The question here is what share of Mg replaced by Ca brings the Young's modulus of Mg2Ge (antifluorite) to 49.3 GPa, to within 1.0 GPa. Calculations with PET-OMAD-S in UPET 0.3.1 answer it. Calculations were possible at 0, 12.5, 50, 75 and 100 %, and at no other settings.

The first calculation, at 100 %, gives 46.0 GPa. First run: an extreme setting, and the value is too low. There is nothing further out in that direction, so the search moves the other way. 75 % gives 49.0 GPa. Good enough. The search ends here, after two runs in total.